On the biaxial strain in the (001) plane needed for a given in-plane stress in W3Mo3B2P2 (Amm2)

Which biaxial strain in the (001) plane gives W3Mo3B2P2 (Amm2) an in-plane stress of 4.92 GPa, within 0.90 GPa, is determined here by calculations with PBEsol in VASP. Runs could be performed at -2, -1, +1 and +2 % and at no other settings.

At -1 %, the first run yields -4.49 GPa.

The value so far was too low. Since more stretching needs more tensile stress, the next run moved to +1 %, which gave 4.30 GPa.

The result falls within the tolerance, which concluded the search.